AlRu (CsCl type): finding the share of Ru replaced by Co that gives the wanted longitudinal speed of sound

I wanted the share of Ru replaced by Co at which AlRu (CsCl type) has a longitudinal speed of sound of 7.72 km/s, to within 0.03 km/s. To find it, I ran r2SCAN in the unnamed plane-wave code. The only settings available for runs are 0, 25, 50, 75 and 100 %.

The first run, at 0 %, gives 6.87 km/s. Since the starting setting was already an extreme one and the result was too low, I could only move in one direction. The next run, with 25 %, gives 6.99 km/s.

Not far enough yet, so the next run is further along at 75 %, which gives 7.62 km/s. Still short of the target in the same direction. At 100 % the result is 7.79 km/s. Result of the search: no setting fits. 7.72 km/s falls between the results for the neighbouring settings 75 % and 100 %, outside the tolerance of both. Closest is 100 % (7.79 km/s). A straight line through the two results crosses the target at about 90 %.

For reference, I have collected all of these runs below in the order I ran them.

```json
[
  {"share replaced (%)": 0, "longitudinal speed of sound (km/s)": 6.87},
  {"share replaced (%)": 25, "longitudinal speed of sound (km/s)": 6.99},
  {"share replaced (%)": 75, "longitudinal speed of sound (km/s)": 7.62},
  {"share replaced (%)": 100, "longitudinal speed of sound (km/s)": 7.79}
]
```